Which number of layers gives GeSe (Pnma) the wanted minimum direct gap

Question: at which number of layers does the minimum direct gap of GeSe (Pnma) reach 1.162 eV, within 0.008 eV? Answered by calculations with RPBE in GPAW 26.7.0. The structures used here were first relaxed with rev-vdW-DF2. Settings that can be run are limited to 1, 2, 3 and 4 layers.

First run at 4 layers: 1.002 eV. The starting setting was the end of the available range, and its value was too low. The search can move in one direction only. Next: 2 layers, giving 1.089 eV. Still short of the target. Next run further on, at 1 layer: 1.167 eV. The target was 1.162 eV, and this result is within tolerance. Done.